The task is to find, among 11 films with (11-20) faces, one with an ionisation energy of 5.99 eV within 0.08 eV. The ionisation energy is calculated with r2SCAN in the unnamed code, candidate by candidate.

Known band gap of the candidates, from earlier calculations:

| candidate | crystal structure | film | band gap (eV) |
|---|---|---|---|
| CdHgTeS(11-20) | R3m | 8.9 Å | 1.29 |
| RbPb2AsBr2(11-20) | P-6m2 | 4.3 Å | 1.59 |
| ZnCdSe2(11-20) | R3m | 8.3 Å | 2.04 |
| GeSnSeS(11-20) | R3m | 8.0 Å | 1.10 |
| In5AsP4(11-20) | R3m | 6.4 Å | 0.89 |
| BaSb2O6(11-20) | P-31m | 10.8 Å | 2.95 |
| In2S3(11-20) | R-3c | 6.6 Å | 1.21 |
| MgSe(11-20) | wurtzite | 4.2 Å | 3.73 |
| MgGeN2(11-20) | P3m1 | 16.0 Å | 0.96 |
| Mg2ZnO3(11-20) | P-3m1 | 7.5 Å | 1.74 |
| Zn4SeS3(11-20) | P3m1 | 7.7 Å | 3.06 |

Among films with (11-20) faces, a larger band gap has mostly gone with a higher ionisation energy in earlier results, and the choice follows this.

Run 1, MgSe(11-20): 6.67 eV.

Since the value is too high, we pick Zn4SeS3(11-20), whose band gap is smaller at 3.06 eV. The result is 6.34 eV.

The last two results, joined by a straight line, point to a band gap near 2.35 eV. Among those left, ZnCdSe2(11-20) at 2.04 eV is closest, and it gives 6.01 eV.

The target of 5.99 eV is met, and the search ends with this crystal.